Which of the crystals of space group Pnma has the wanted volume per atom?

Using LDA calculations in SIESTA, one crystal at a time, we look among 12 crystals of space group Pnma for a volume per atom of 15.616 Å³, within 0.600 Å³. For each candidate we already know the mean atomic mass, as shown in the following table.

```
candidate  mean atomic mass (u)
SbSBr                      77.9
LiFeAsO4                   28.8
Pt2Ge                     154.3
IrSi                      110.2
ZnSeO3                     38.5
NiGe                       65.7
TiPtSi                     90.3
SnSe                       98.8
LiNiP                      32.2
WP                        107.4
NbP                        61.9
BiSCl                      92.2
```

For crystals of space group Pnma, earlier results indicate that mean atomic mass and volume per atom mostly rise together: those with a higher mean atomic mass tend to have a larger volume per atom. We let this steer the search.

We start with WP, for which the calculation gives 14.110 Å³. That falls short, so we pick a candidate with a higher mean atomic mass, namely IrSi (110.2 u), which yields 13.845 Å³. This time the rule of thumb fails: IrSi lies further from the target than before, so the mean atomic mass cannot be all that counts. The search continues. We are below the target and therefore move to a higher mean atomic mass. For Pt2Ge, at 154.3 u, we find 15.082 Å³. This crystal is therefore the one we were looking for.